Among 9 crystals of space group Pmmn, I want one whose band gap is 3.220 eV, within 0.100 eV. I run PBEsol in Quantum ESPRESSO 7.5, one candidate after another.

The formation energy of every candidate is already known from earlier calculations. I list them here.

| candidate | formation energy (eV/atom) |
|---|---|
| Ti2CN | -1.477 |
| Zr2CN | -1.500 |
| ZnPbS2 | -0.498 |
| Nb2O5 | -2.709 |
| Hf2CN | -1.553 |
| In3Sn | 0.005 |
| KTa3O8 | -2.812 |
| CaZnO2 | -2.187 |
| MgCdO2 | -1.863 |

I rely on a trend seen in earlier results for crystals of space group Pmmn: a higher formation energy usually means a smaller band gap.

1. I begin with In3Sn and get a band gap of 0.000 eV.
2. That is below the target. Next is CaZnO2, with a lower formation energy of -2.187 eV/atom. Result: 2.445 eV.
3. Below target. The next choice is KTa3O8, with a lower formation energy of -2.812 eV/atom, giving 3.178 eV.

So this is the one, and I stop here.